Our question concerns Se (P3_221): for which shear strain between [1-100] and [0001] is its minimum direct gap equal to 0.37 eV, within a tolerance of 0.01 eV? We answer it by calculation, using GPAW 26.7.0 with PBE+D3(BJ). In the present case, a calculation can be run at 0, +2.25, +4.5 and +6.75 % only.

The first run, at +2.25 %, gives 0.43 eV.

We are above the target, and from one result we cannot yet tell the direction. We therefore calculate at +6.75 % as well, with the result 0.37 eV. This is within the tolerance of the target, so the search ends here after two runs.